The task is to find the strain along [100] under uniaxial stress at which TiCu (P4/nmm) has a Fermi velocity of 3.769 ×10⁵ m/s, within 0.004 ×10⁵ m/s. The runs use PBE in SIESTA. The calculations can be done at -1.6, -0.8, 0, +0.8 and +1.6 % and at no other setting.

The first run is at −0.8 %. It gives 3.812 ×10⁵ m/s. The result exceeds the target. To find the direction, a second run is made at −1.6 %. Result: 3.832 ×10⁵ m/s. By a linear estimate the target lies near +0.92 %. The nearest setting available is +0.8 %. Result: 3.771 ×10⁵ m/s. This lies within the tolerance. The search ends.